For Sr2RuO4 (I4/mmm), the goal is a density of 6.176 g/cm³ within 0.010 g/cm³, and the biaxial strain in the (001) plane that gives it is sought through PBEsol calculations in VASP 6.6.1. The available settings were limited to -2.25, -1.5, -0.75 and 0 %.

With the setting at 0 %, the first result is 6.048 g/cm³. With the value too low, the choice of the next setting follows from the fact that stretching a crystal usually lowers its density. It is -0.75 %, with a result of 6.114 g/cm³. According to a straight line through the two latest runs, the target should be met near -1.45 %. The nearest setting, -1.5 %, gives 6.181 g/cm³. Here the target of 6.176 g/cm³ is met within the tolerance, after three runs in total.